The density of GaAl3N4 (P-43m) is to be brought to 4.113 g/cm³, with a tolerance of 0.010 g/cm³, by varying the pressure. All values are obtained from PBEsol+D3 calculations in SIESTA. Calculations can be carried out at the following settings only: 0, 4, 8, 12 and 16 GPa.

The first run, at 0 GPa, gives 4.032 g/cm³.

The next setting is fixed by the observation that pressure raises the density. As the present value is too low, the run is made at 4 GPa. It gives 4.109 g/cm³.

This is within the tolerance, and the search is ended.